Which of 10 films that contain phosphorus has a surface energy of 0.845 J/m², within 0.020 J/m²? The surface energy is calculated for one candidate at a time. The calculations use r2SCAN in VASP 6.6.1. The table below shows the mean nearest-neighbour distance for each candidate. These values come from earlier calculations.

| candidate | crystal structure | film | mean nearest-neighbour distance (Å) |
|---|---|---|---|
| NiSi2P3(100) | Imm2 | 3.5 Å | 2.2140 |
| Al4PN3(11-20) | P3m1 | 6.5 Å | 1.8794 |
| CaZn2P2(11-20) | P-3m1 | 8.0 Å | 2.4733 |
| Al5SbAs3P(11-20) | R3m | 8.1 Å | 2.4259 |
| RhPSe(110) | P2_13 | 8.2 Å | 2.2910 |
| In4CdP4Se(11-20) | R3m | 4.2 Å | 2.4862 |
| AlIn2P3(010) | Cc | 7.0 Å | 2.3973 |
| In3SbAsP(010) | Cm | 8.9 Å | 2.6023 |
| Ga2InAs2P(100) | Imm2 | 4.1 Å | 2.3740 |
| Ba2TlPCl2(11-20) | P-6m2 | 4.4 Å | 3.0130 |

For films that contain phosphorus, earlier results link two properties. When the mean nearest-neighbour distance is larger, the surface energy is mostly lower. The search follows this trend.

The first candidate is Al4PN3(11-20). Its surface energy comes out at 1.076 J/m². Too high. The next candidate needs a larger mean nearest-neighbour distance. That is NiSi2P3(100), at 2.2140 Å. Its result is 0.837 J/m². The value lies within the tolerance. The crystal we wanted has been found.